We searched among 12 crystals that contain cobalt for one with a transverse speed of sound of 2.25 km/s, within 0.06 km/s, calculating the transverse speed of sound of one candidate at a time with r2SCAN in VASP 6.6.1. For every candidate, the mean atomic mass had been known beforehand. The table below gave it.

| candidate | mean atomic mass (u) |
|---|---|
| CoSe (rock salt) | 69 |
| CoSi (CsCl type) | 44 |
| Co4N (Pm-3m) | 50 |
| KCoF3 (cubic perovskite) | 31 |
| CdCo2Si (P4/mmm) | 65 |
| FeCo2Ge (Heusler) | 62 |
| Co3IrSi4 (R3) | 60 |
| CoSn (CsCl type) | 89 |
| CoGe2 (fluorite) | 68 |
| CoSi (P2_13) | 44 |
| Ta2Co (I4/mcm) | 140 |
| Al4Co2AgRu (I4/mmm) | 54 |

Among crystals that contain cobalt, earlier results showed that the transverse speed of sound was mostly lower where the mean atomic mass was higher. The search followed this trend.

Starting with Co4N, we found a transverse speed of sound of 2.92 km/s. Since the last result was too high, a candidate with a higher mean atomic mass was taken. For CoGe2 (68 u), 2.29 km/s was obtained. This crystal fell within the tolerance, so the search was complete after two runs.